Task: find the strain along [11-20] under uniaxial stress that gave SiC (P3m1) a maximum zone-centre phonon frequency without LO shift of 899 cm⁻¹, to within 1 cm⁻¹. The calculations were done with PET-OMAD-S in UPET. Calculations were limited to the settings -3, -1.5, 0, +1.5 and +3 %.

The search started with a run at 0 %, which gave 910 cm⁻¹.

Too high, but one run alone did not reveal which way to move. A run at +1.5 % followed and gave 905 cm⁻¹.

Treating the last two results as lying on a straight line gave an estimate of about +3.3 %, so the next run was made at +3 %, yielding 900 cm⁻¹.

The result was close enough to 899 cm⁻¹, within the tolerance, and the search stopped here.